# Adjustment of biaxial strain in the (001) plane toward a set volume per atom for Sr3HfTi2O9 (P4/mmm)

The volume per atom of Sr3HfTi2O9 (P4/mmm) was to be brought to 13.286 Å³, within 0.030 Å³, by choosing the biaxial strain in the (001) plane. Each run used PBE in VASP. Runs were possible only at 0, +0.75, +1.5 and +2.25 %.

The search started at +2.25 %, which gave 13.377 Å³.

The last value came out too high. As stretching a crystal usually gives it more volume, the appropriate side was clear, and +1.5 % produced 13.228 Å³.

No available setting satisfied the tolerance. The two neighbouring runs, +1.5 % and +2.25 %, enclosed 13.286 Å³ between them. The nearer result belonged to +1.5 % (13.228 Å³), and linear interpolation indicated about +1.79 %.